Target: a mean nearest-neighbour distance of 2.2245 Å for TaC (rock salt), within 0.0009 Å. Variable: pressure. Method: PBE in ABINIT 10.8.3. The available settings are restricted to 0, 2, 4, 6 and 8 GPa.

The first run, at 0 GPa, gives 2.2381 Å.
So far the result is too high. It is known that pressure usually brings the atoms closer together. The next setting is therefore 2 GPa, and it yields 2.2336 Å.
Fitting a straight line to the last two results puts the target near 6.0 GPa. The run is made at 6 GPa, the nearest available setting, and gives 2.2249 Å.
This is within the tolerance of the target, and the search stops after three runs.